The task is to find the pressure at which ScAlO3 (I4/mcm) has a density of 4.4 g/cm³, within 0.1 g/cm³. For this, calculations are made with rigid-ion Morse in LAMMPS. For this question, the settings at which runs can be carried out are 0, 4, 8 and 16 GPa, and no others.

The search is started at 0 GPa, where 4.0 g/cm³ is obtained. So far the result is too low. It is known that pressure raises the density. Accordingly, 8 GPa is tried next, and 4.2 g/cm³ is obtained.

The next setting is found with a straight line through the last two runs, which meets the target at about 16.0 GPa. At 16 GPa, the nearest setting available, a value of 4.4 g/cm³ is obtained. The target is therefore met within the tolerance, and the search ends here after three runs.